Task: among 12 crystals of two elements, find one whose density is 12.06 g/cm³, within 0.50 g/cm³. The density comes from BLYP+D4 calculations in the unnamed plane-wave code, done one at a time.

For each candidate, the mean atomic mass is already available:

| candidate | structure | mean atomic mass (u) |
|---|---|---|
| WC | WC type | 97.93 |
| TiCo | CsCl type | 53.40 |
| FePt | P4/mmm | 125.46 |
| SiC | P6_3mc | 20.05 |
| LuN | rock salt | 94.49 |
| BN | P6_3/mmc | 12.41 |
| SbAs | R3m | 98.34 |
| TiO2 | I4_1/amd | 26.62 |
| TaS2 | CdI2 type | 81.69 |
| TaC | rock salt | 96.48 |
| CsI | CsCl type | 129.91 |
| HfPd | CsCl type | 142.46 |

Previous results for crystals of two elements suggest a link: a higher mean atomic mass mostly comes with a higher density. The choice of candidates follows this.

The first calculation, for WC, gives 15.50 g/cm³. Since the value is too high, TaS2 is chosen next for its lower mean atomic mass, 81.69 u. It gives 6.97 g/cm³. By a linear estimate from the last two results, the target lies near a mean atomic mass of 91.38 u. The closest candidate left is LuN (94.49 u). It gives 11.74 g/cm³. That matches the target of 12.06 g/cm³, so this is the crystal sought. The search stops here.